The share of Pt replaced by Pd is sought at which the mean nearest-neighbour distance of PtSi2 (Pnnm) comes to 2.3838 Å, to within 0.0005 Å. Runs use HSE06 with the unnamed plane-wave code. Calculations are available only at 0, 25, 50, 75 and 100 %.

The search begins at 100 % with a result of 2.3930 Å. A value above the target at the end of the range leaves only one direction open. The run with 50 % comes next and gives 2.3899 Å. The change was in the right direction but too small. A run further on, at 0 %, gives 2.3835 Å. This is within the tolerance of the target, and the search ends after three runs.